The aim of this search is to find the biaxial strain in the (0001) plane at which the in-plane stress of AlN (wurtzite) reaches −3.504 GPa, within 0.700 GPa. The question is answered with MEAM calculations in LAMMPS 22 Jul 2025. The calculations are possible at the settings -2, -1, +1 and +2 % and at no others.

As a starting point, a run at +1 % yields 3.377 GPa. More stretching needs more tensile stress, as is known from physics. With the current value too high, this fixes the side on which the next setting lies, and −1 % was therefore run. Its result was −3.739 GPa. With this result the target of −3.504 GPa is met within the tolerance, and the search ends.